Out of 12 single layers, which one has an effective hole mass of 0.362 mₑ (within 0.050 mₑ)? To find out, we calculated the effective hole mass for the candidates one after the other, using PBEsol in FLEUR. The structures we used were relaxed beforehand with a different method, r2SCAN. Here are the band gaps of all the candidates, as found in earlier calculations.

| candidate | band gap (eV) |
|---|---|
| BN | 4.65 |
| BaIn2Te4 | 0.59 |
| GaN | 2.31 |
| AlN | 3.04 |
| BaBi2Te4 | 1.05 |
| MgI2 | 3.63 |
| CdBr2 | 3.23 |
| CdI2 | 2.43 |
| GaInTe2 | 1.28 |
| ScGeBiS4 | 1.17 |
| ZrSeS | 0.77 |
| In2TeSe | 1.12 |

Our choice was guided by earlier results for single layers, where those with a larger band gap mostly also have a larger effective hole mass.

The first candidate is CdI2, and its effective hole mass comes out as 0.797 mₑ.

The value is above the target, so we picked GaInTe2, which has a smaller band gap (1.28 eV). Its result is 2.660 mₑ.

The result for GaInTe2 is further from the target than before, which the rule of thumb did not predict. The band gap is only part of the story, and the search goes on. Since the result lies above the target, the next candidate should have a smaller band gap. The choice is BaIn2Te4 (0.59 eV), giving 0.345 mₑ.

This matches 0.362 mₑ within the tolerance, so the search is over.